**Screening crystals that contain aluminium by mean nearest-neighbour distance**

This section describes a search over 9 crystals that contain aluminium. The target is a mean nearest-neighbour distance of 2.370 Å, with a tolerance of 0.030 Å, and each mean nearest-neighbour distance is computed with LDA in GPAW 26.7.0, one candidate at a time. Each candidate's mean atomic mass is already available and is shown in the table.

<table>
<tr><th>candidate</th><th>structure</th><th>mean atomic mass (u)</th></tr>
<tr><td>Al2AsP</td><td>R3m</td><td>39.96</td></tr>
<tr><td>LiAlPbBi2</td><td>Pmmm</td><td>131.82</td></tr>
<tr><td>LiAlGe</td><td>half-Heusler</td><td>35.52</td></tr>
<tr><td>AlInSbP</td><td>P3m1</td><td>73.63</td></tr>
<tr><td>AlCuO2</td><td>R-3m</td><td>30.63</td></tr>
<tr><td>Al2InBiAs2</td><td>P3m1</td><td>87.93</td></tr>
<tr><td>Al4SbAs2P</td><td>P-42m</td><td>51.31</td></tr>
<tr><td>Mg2TaAlO6</td><td>P4/mmm</td><td>35.25</td></tr>
<tr><td>ScAlGa2N4</td><td>P-42m</td><td>33.43</td></tr>
</table>

In crystals that contain aluminium, as earlier results show, the mean nearest-neighbour distance is mostly larger when the mean atomic mass is higher. This served as our guide in the search.

Our first candidate, Mg2TaAlO6, gives a mean nearest-neighbour distance of 1.966 Å.

To bring the value up, we take AlInSbP, which has a higher mean atomic mass (73.63 u). This gives 2.469 Å.

To bring the value down, we take Al4SbAs2P, which has a lower mean atomic mass (51.31 u). This gives 2.434 Å.

Too high, so we move to a lower mean atomic mass. The candidate Al2AsP has 39.96 u and gives 2.377 Å.

The search stops at Al2AsP, whose result of 2.377 Å meets the target. It took four runs in all.